At which pressure does NaSn2BiO6 (P4mm) reach a lattice parameter c of 4.0908 Å, within 0.0020 Å? MACE-MPA-0 calculations in MACE 0.3.16 answer this. Runs can be made at 0, 1.5, 3 and 4.5 GPa only.

First, at 0 GPa, the result is 4.1368 Å. The value is too high. Since pressure usually shortens the lattice parameters, the next setting is 1.5 GPa, which gives 4.1208 Å.

The last two runs, joined by a straight line, point to about 4.3 GPa. At 4.5 GPa, the closest available, the result is 4.0915 Å. The target of 4.0908 Å is met within the tolerance, and the search stops here.